For FeCoNi (Amm2), the biaxial strain in the (001) plane is varied until the volume per atom reaches 10.62 Å³ within 0.03 Å³. Each run is a PBEsol calculation in VASP 6.6.1. No values are stored for settings other than -3, -1.5, 0, +1.5 and +3 %.

Starting at +3 % gives a value of 11.00 Å³.
So far the result is too high, and stretching a crystal usually gives it more volume. This points to +1.5 % as the next setting. It gives 10.82 Å³.
A straight line through the last two runs reaches the target at about -0.2 %. The nearest available setting is 0 %, which gives 10.64 Å³.
Since this lies within the tolerance of the target, no further runs are needed.

In the order in which they were made, the runs described above are as follows.

| strain (%) | volume per atom (Å³) |
|---|---|
| 3 | 11.00 |
| 1.5 | 10.82 |
| 0 | 10.64 |